# Value of the biaxial strain in the (110) plane for a chosen density in ZrHfTiSiO8 (I-4m2)

Calculations with PBE in GPAW are used to find the biaxial strain in the (110) plane that brings the density of ZrHfTiSiO8 (I-4m2) to 5.58 g/cm³, within 0.01 g/cm³. Calculations are available only at the following settings: -1, 0, +1 and +2 %.

The search begins at 0 %, with a result of 5.54 g/cm³.

The value so far is too low. Since stretching a crystal usually lowers its density, the next run uses −1 %, which gives 5.59 g/cm³.

The value falls inside the tolerance around the target, 5.58 g/cm³, and the search ends.